Using the unnamed code with PBE, we calculate the density of 14 crystals of space group P-3m1 that contain oxygen, one at a time, looking for a value of 2.1 g/cm³ within 0.3 g/cm³. The table below lists the mean atomic mass of each candidate, which is already known.

| candidate | mean atomic mass (u) |
|---|---|
| Be2CdO3 | 30 |
| MgO | 20 |
| Zr2PbO | 101 |
| Ta2Bi2O | 159 |
| Be2H3O | 6 |
| Bi2Te2O | 138 |
| LuYO | 93 |
| AlO | 21 |
| Gd3O5 | 69 |
| Be2SeO2 | 26 |
| LiAl2O3 | 18 |
| V2GeO2 | 41 |
| Cs3O2 | 86 |
| LiTaO2 | 55 |

For crystals of space group P-3m1 that contain oxygen, previous calculations suggest that the mean atomic mass and the density tend to rise together. We choose the next candidate on that basis. We start with Be2CdO3. Its density is calculated to be 4.8 g/cm³. The value lies above the target, and the next choice is therefore Be2H3O, with a lower mean atomic mass of 6 u. Its result is 1.0 g/cm³. From a straight line through the two most recent results, we need a mean atomic mass of about 13 u. LiAl2O3, with 18 u, is the closest of the remaining candidates and gives 2.1 g/cm³. The target of 2.1 g/cm³ is met within the tolerance, so this is the crystal we wanted.